## Search for the biaxial strain in the (001) plane that yields a specified density in NbMnAlCo (F-43m)

Runs at different values of the biaxial strain in the (001) plane were performed with MACE-MPA-0 in MACE in order to bring the density of NbMnAlCo (F-43m) to 7.394 g/cm³, within 0.007 g/cm³. The settings accessible to the calculations are restricted to -1.5, -1, -0.5 and 0 %.

The first calculation, at 0 %, gives 7.301 g/cm³. It is known that stretching a crystal usually lowers its density. With the value so far too low, -0.5 % was therefore calculated next, giving 7.339 g/cm³.

The last two runs define a straight line that meets the target near -1.22 %. The closest setting that can be used is -1 %, which gives 7.374 g/cm³. A straight line through the last two results reaches the target at about -1.29 %. The nearest available setting, -1.5 %, gives 7.407 g/cm³. The results for -1.5 % and -1 %, two adjacent settings, lie on either side of 7.394 g/cm³, and both lie outside the tolerance. -1.5 % gives the closest value, 7.407 g/cm³. A linear estimate between the two results places the target at about -1.30 %.